### The biaxial strain in the (100) plane at which MgZnCd2O4 (Pm) reaches a target mean nearest-neighbour distance

At which biaxial strain in the (100) plane does the mean nearest-neighbour distance of MgZnCd2O4 (Pm) come to 2.036 Å? We accept results within 0.001 Å. The calculations use MACE-MPA-0 in MACE 0.3.16. The runs are limited to -1.6, -0.8, 0, +0.8 and +1.6 %.

We begin with a run at 0 %. It gives 2.048 Å. The result was too high, so the setting had to change. From physics, stretching a crystal usually moves its atoms apart. This points to -0.8 %, which gave 2.042 Å. Fitting a straight line to the last two runs, we expect the target at about -1.60 %. We run at -1.6 %, as close as we can get. The result is 2.036 Å. That is close enough to the target of 2.036 Å. The search stops here.